At which biaxial strain in its plane does the mean nearest-neighbour distance of FeI2 (single layer) reach 2.847 Å, within 0.001 Å? PBE calculations in VASP 6.6.1 answer this. You can run the calculation at 0, +0.5, +1 and +2 %, but at no other setting.

The first run, at 0 %, gives 2.825 Å.

The value so far is too low. Since stretching a crystal usually moves its atoms apart, the next setting is +0.5 %, which gives 2.831 Å.

From a straight line through the last two points, the target lies at about +1.83 %. At +2 %, the nearest available setting, the run gives 2.847 Å.

The result is close enough to 2.847 Å, and the search ends here.